In this part I wanted to find out at which pressure the volume per atom of Al2Cu (I4/mcm) reaches 14.07 Å³, within 0.04 Å³. To answer this I ran calculations with PET-OMAD-S in UPET 0.3.1. Only 0, 1.5, 3 and 6 GPa could be used as settings in my runs.

At 0 GPa, where I began, the value came out as 14.46 Å³.

Because pressure lowers the volume per atom, and my value was too high, I tried 3 GPa next and obtained 14.06 Å³.

Since this lies within the tolerance, I took it as the final result and stopped.